# Finding, among crystals of space group R3m, a crystal that meets a required density

This section follows a search among 13 crystals of space group R3m for a density of 3.57 g/cm³, within 0.20 g/cm³, in which the candidates are calculated one at a time with r2SCAN in GPAW.

The mean atomic mass is already known for every candidate and is listed in the table below.

```
candidate  mean atomic mass (u)
CdZnS2                     60.5
Si3Ge3PbC                  65.2
NaIO3                      39.6
Na2Li2SeS                  28.5
YTaNi2Sn2                 104.1
MgSnSb2                    96.6
CsClO3                     43.3
ZnGeAs2                    72.0
Ca2AuN                     72.8
AlCu2Ag                    65.5
NbVSiN                     46.5
ZnHgTeSe                  118.1
NbWSiC                     79.2
```

Among crystals of space group R3m, a higher mean atomic mass has mostly gone together with a higher density in earlier results. The search makes use of this tendency.

For the first candidate, MgSnSb2, the density is found to be 4.62 g/cm³.

Since the result exceeds the target, we turn to a lower mean atomic mass and take Ca2AuN, with 72.8 u, which gives 5.97 g/cm³.

The result for Ca2AuN departs from the target, against the rule of thumb, which makes clear that the mean atomic mass is not all that counts. The search proceeds nonetheless. Being too high, this points towards a lower mean atomic mass. The candidate CsClO3, with a mean atomic mass of 43.3 u, gives 3.67 g/cm³.

With this value inside the tolerance, the crystal in question has been found.